Calculations with MACE-MPA-0 in MACE 0.3.16 were used to determine at which pressure the change in volume per atom of CsOs2O6 (Fd-3m) comes to -8.22 %, within 0.30 %. Runs are available at 3, 6, 9 and 12 GPa and at no other settings, which means the setting in question can only be one of these.

Starting at 9 GPa, the calculation gives -6.49 %. Since the value is too high and one run cannot indicate the direction, a second calculation is carried out at 12 GPa, with a result of -8.32 %. This lies within the tolerance, so the search ends here after two runs.